Target: a volume per atom of 21.74 Å³ for Ag3AuS2 (R32), within 0.01 Å³. Variable: strain along [0001] under uniaxial stress. Method: LDA in VASP. The available settings are limited to -0.8, 0, +0.8 and +1.6 %.

At +1.6 % the result is 21.99 Å³. The result so far is too high, and stretching a crystal usually gives it more volume. This points to +0.8 %, which gives 21.91 Å³.

The last two runs, joined by a straight line, put the target near -0.90 %. The run at -0.8 %, the closest setting available, gives 21.73 Å³. The target was 21.74 Å³. This result is within tolerance, and the search stops here.

All runs described above are listed below in the order performed.

| strain (%) | volume per atom (Å³) |
|---|---|
| 1.6 | 21.99 |
| 0.8 | 21.91 |
| -0.8 | 21.73 |